The question to be answered is at which biaxial strain in the (110) plane the in-plane stress of TiCrN2 (P4/mmm) reaches −19.46 GPa, within 2.00 GPa. It is answered by calculations with LDA in SIESTA. It is assumed that runs are possible at -2.4, -1.2, +1.2 and +2.4 % and at no other settings.

The search is begun at +2.4 %, where 15.07 GPa is found. It is known that more stretching needs more tensile stress. With the current value too high, the setting is therefore moved to −1.2 %, and −9.54 GPa is obtained. A straight-line estimate from the last two runs gives approximately −2.7 %. The nearest possible setting, −2.4 %, is taken, and a value of −20.50 GPa results. The target of −19.46 GPa is thus met within the tolerance, and the search is complete after three runs.